Determination of the share of O replaced by N at which HfSn3O8 (C2/m) attains a prescribed gap between filled and empty levels

At which share of O replaced by N does the gap between filled and empty levels of HfSn3O8 (C2/m) come to 1.7 eV, within 0.1 eV? Calculations with PBE, carried out in VASP 6.6.1, are used to answer this. The settings for which runs can be made are limited to 0, 4.17, 6.25 and 12.5 %. Values between or beyond these cannot be calculated.

Starting at 6.25 %, the calculation gives 1.0 eV.

This is below the target. To learn which way to go, a second run is made at 0 %, which gives 1.7 eV.

The target is thus met within the tolerance, and the search concludes after two runs.